Among 11 crystals that contain magnesium, a crystal with a band gap of 4.598 eV, within 0.300 eV, is sought. Candidates are calculated one after another with HSE06@PBE, using GPAW. The geometries were not optimized with the present method. They had been relaxed with PBE in advance. The mean atomic mass is already known for each candidate and is listed in the following table.

```
candidate    structure  mean atomic mass (u)
Na3YMgSe4        P-43m                  55.3
BaMgF4          P4/mmm                  39.6
MgZnCdO3        Cmc2_1                  41.7
Sr3MgNb2O9       P-3m1                  41.1
Mg5Cd3Se3S5         Cm                  53.5
CaMgO2           Fd-3m                  24.1
CaMg3F8           Immm                  22.1
SrMgF4          Pmn2_1                  31.3
MgCd3Te4          Amm2                 109.0
Ca2Mg4Bi3As         Cm                  87.9
LaMgTlMoO6       F-43m                  56.0
```

In earlier results for crystals that contain magnesium, the mean atomic masses and band gaps mostly move in opposite directions: a higher mean atomic mass goes with a smaller band gap. The search draws on this.

The first crystal taken up is SrMgF4, and its band gap is found to be 8.218 eV. The result lies above the target. Moving to a higher mean atomic mass, the next candidate is LaMgTlMoO6 (56.0 u), which gives 2.203 eV. A straight line through the last two results puts the target at a mean atomic mass of about 46.2 u. Of the remaining candidates, MgZnCdO3 comes closest (41.7 u), and it gives 2.311 eV. Since the value falls short of the target, the next candidate should have a lower mean atomic mass. The calculation for BaMgF4, whose mean atomic mass is 39.6 u, gives 7.111 eV. As the value is too high, a candidate with a higher mean atomic mass is selected, namely Sr3MgNb2O9, with 41.1 u. Its result is 4.660 eV. This satisfies the tolerance, so the crystal is the one sought. The search required five runs in total.